Finding the pressure that gives Fe5Ni2Pt3 (P4/mmm) a chosen volume per atom

The question here is which pressure brings the volume per atom of Fe5Ni2Pt3 (P4/mmm) to 12.6 Å³ within 0.1 Å³. It is answered with MACE-MPA-0 calculations in MACE. At settings other than 0, 2.5, 5 and 10 GPa, no runs could be done.

A first run at 2.5 GPa results in 13.0 Å³. Up to this point the value was too high. It is known that pressure lowers the volume per atom, so the search moved to 10 GPa and obtained 12.6 Å³. The difference from the target is within the tolerance, and the search was complete after two runs.